We want the mean nearest-neighbour distance of Co2SO (P-6m2) to be 2.151 Å, within 0.002 Å, and vary the pressure to get there. The calculations use PBE in Quantum ESPRESSO 7.5. The available settings are 0, 2.5, 5 and 10 GPa. Runs at other values are not possible.

At 0 GPa the result is 2.183 Å.

Current value: too high. Because pressure usually brings the atoms closer together, the search moves toward 2.5 GPa. Result: 2.174 Å.

The linear estimate from the last two runs is about 8.9 GPa. The nearest setting that can be used is 10 GPa. It gives 2.151 Å.

That is close enough to the target 2.151 Å, and the search ends after three runs.